Finding the biaxial strain in the (001) plane that gives MgZnSnO4 (Imma) a desired density

The question addressed here is at which biaxial strain in the (001) plane the density of MgZnSnO4 (Imma) reaches 5.399 g/cm³, within 0.005 g/cm³, and it is answered by PBEsol calculations in VASP. Calculations are available only at 0, +1, +2 and +3 %, so the answer can be given only in terms of these settings.

The first setting tried is 0 %, which gives 5.506 g/cm³. The present value is too high. Given that stretching a crystal usually lowers its density, the appropriate step is towards +2 %, and the run at that setting returned 5.433 g/cm³. The last two runs, joined by a straight line, suggest that the target lies at about +2.9 %. The next run therefore uses +3 %, the nearest setting available, and gives 5.402 g/cm³. The result is thus within the tolerance, which concludes the search after three runs.